## Finding the pressure that gives NaCNO (R3m) a prescribed lattice parameter a

At what pressure does the lattice parameter a of NaCNO (R3m) come to 3.3429 Å? A result within 0.0200 Å is accepted, and each run is made with PET-MAD-S 1.6 in UPET. Calculations can be carried out at the following settings only: 0, 2.5, 5, 7.5 and 10 GPa.

At 0 GPa, the calculation yields 3.5803 Å. It is known that pressure usually shortens the lattice parameters. With the current value too high, the setting is therefore moved to 2.5 GPa, and 3.4428 Å is obtained.

A straight-line estimate from the last two runs gives approximately 4.3 GPa. The nearest possible setting, 5 GPa, is taken, and a value of 3.3399 Å results. This value is accepted, as it lies within the tolerance of the target.